**Candidates from films that contain lithium with a prescribed electron affinity**

Which of 12 films that contain lithium has an electron affinity of 4.5 eV within 0.2 eV? To answer this, candidates were calculated one after another using PBEsol as implemented in CP2K 2026.2. The crystal structures had previously been relaxed with r2SCAN.

The table below gives the band gap of each candidate, taken from earlier calculations.

| candidate | crystal structure | film | band gap (eV) |
|---|---|---|---|
| Li2MgZrO4(100) | I-4m2 | 10.5 Å | 3.064 |
| Li2SiO3(110) | Cmc2_1 | 14.0 Å | 4.333 |
| Li4PH(001) | I4_1/a | 12.1 Å | 1.307 |
| Li5AlO4(010) | Pmmn | 6.4 Å | 3.163 |
| Li2CN2(100) | I4/mmm | 3.7 Å | 3.741 |
| Ba2Li2CS(11-20) | P-6m2 | 6.2 Å | 0.279 |
| LiHC2O2(010) | P-1 | 4.7 Å | 2.821 |
| LiBC(11-20) | P6_3/mmc | 8.2 Å | 1.125 |
| LiBO2(010) | P2_1/c | 6.6 Å | 5.340 |
| LiSbO3(11-20) | R-3 | 7.8 Å | 2.041 |
| LiGaPb2O6(10-10) | P-31m | 9.3 Å | 0.438 |
| Li5NCl2(11-20) | R-3m | 9.0 Å | 1.708 |

Among films that contain lithium, a larger band gap has in earlier results mostly gone with a smaller electron affinity. The selection of candidates was guided accordingly.

1. The first candidate is Li2CN2(100), for which the electron affinity comes out at 1.3 eV.
2. The result is under the target, so we moved to LiGaPb2O6(10-10), a crystal with a smaller band gap (0.438 eV). Its value is 5.7 eV.
3. A straight line through the last two results puts the target at a band gap of about 1.339 eV. Of the remaining candidates, Li4PH(001) comes closest (1.307 eV), and it gives 2.1 eV.
4. From the last two results, a linear estimate gives a band gap of approximately 0.728 eV. Among the candidates not yet calculated, LiBC(11-20) (1.125 eV) is nearest, and its value is 3.6 eV.

Although the rule guiding the search, combined with the results of four runs, indicates that the desired crystal should have a band gap of between 0.438 eV and 1.125 eV, none of the candidates still to be tried lies in that range, and the search therefore ends here. The value closest to the target of 4.5 eV was 3.6 eV, for LiBC(11-20).